The search concerns 12 crystals that contain oxygen, of which one with an elastic constant C11 of 133.0 GPa (within 9.0 GPa) is wanted. Each elastic constant C11 is calculated separately with MACE-MPA-0 in MACE.

The candidates are listed below together with their volume per atom, taken from earlier calculations.

| candidate | volume per atom (Å³) |
|---|---|
| Zn2GeO3 (P3m1) | 13.940 |
| Ba2TaOsO6 (P4/mmm) | 13.917 |
| LiScO2 (P4_12_12) | 13.317 |
| TiMn2SnO6 (R3) | 11.908 |
| CaTiSO2 (P3m1) | 14.167 |
| TiSiO4 (F-43m) | 20.874 |
| LaAlGa2O6 (R3) | 11.172 |
| Ca2ZrTiO6 (P4/mmm) | 13.068 |
| TiSiO4 (I-4m2) | 10.335 |
| LuScO3 (R3m) | 13.255 |
| Zn2GePbO6 (R3) | 11.380 |
| KNa2CuO2 (I4mm) | 17.612 |

Among crystals that contain oxygen, a lower elastic constant C11 is mostly seen where the volume per atom is larger, according to earlier results. This guides the selection.

1. The search starts with KNa2CuO2, giving 69.1 GPa.
2. Too low a value is obtained, so the search moves to a smaller volume per atom. For CaTiSO2, with 14.167 Å³, the result is 137.4 GPa.

The target is met by this crystal, so no further candidates are examined.